# Finding the share of Mg replaced by Cd that gives MgZnO2 (P3m1) the right band gap

This search looks for the share of Mg replaced by Cd that brings the band gap of MgZnO2 (P3m1) to 1.3 eV, to within 0.1 eV, using PBEsol in Quantum ESPRESSO 7.5. Because runs can only be performed at 0, 33.3, 66.7 and 100 %, the question comes down to choosing among these settings.

The search begins at 0 %, where the result is 1.7 eV. The search began at the edge of the range, where the result turned out too high. That narrowed the options to settings on one side only, and the following run, with 66.7 %, gives 0.6 eV. A straight line through the last two runs reaches the target at about 24 %. The nearest available setting is 33.3 %, which gives 1.2 eV. That is within the tolerance, so the search ends there, after three runs.